Indium-doped crystals: matching a target change in volume per atom

The task is to find which of 12 indium-doped crystals has a change in volume per atom of 2.8 %, within 0.1 %. The change in volume per atom is calculated for one candidate at a time, with SevenNet-0 in SevenNet 0.13.0.

The distance to the site's neighbours of every candidate is known from earlier calculations. It is listed below.

```
candidate	crystal structure	defect	mean distance to neighbours (Å)
HfSiC2	R3m	In-doped, cell of 28 atoms	2.26
Al6GaSbP6	R3m	In-doped, cell of 42 atoms	2.71
Cd4TeSe2S	P3m1	In-doped, cell of 32 atoms	2.66
Al2SiO5	Pnma	In-doped, cell of 32 atoms	2.00
Zn3SeS2	R3	In-doped, cell of 24 atoms	2.56
Sn3Te2S	P-3m1	In-doped, cell of 24 atoms	3.17
CaMgFeH6	F-43m	In-doped, cell of 36 atoms	1.88
PdPt2IrSi4	Pm	In-doped, cell of 32 atoms	2.81
Ge7C	P3m1	In-doped, cell of 32 atoms	2.17
Zn2GeSnAs4	I-4	In-doped, cell of 40 atoms	2.65
Si5Sn3	R3m	In-doped, cell of 32 atoms	2.65
TlPbI3	Cmcm	In-doped, cell of 30 atoms	3.28
```

Earlier results for indium-doped crystals show a trend. Those with a larger distance to the site's neighbours mostly have a smaller change in volume per atom. This guides the choice. The rule applies only to indium-doped crystals. A first calculation for In-doped Al6GaSbP6 gives 0.9 %. That is too low. The next candidate has a smaller distance to the site's neighbours. It is In-doped HfSiC2, with a distance to the site's neighbours of 2.26 Å. It gives 3.0 %. That is too high. The next candidate has a larger distance to the site's neighbours. It is In-doped Zn3SeS2, with a distance to the site's neighbours of 2.56 Å. It gives 2.7 %. This crystal is the one sought. The search ends.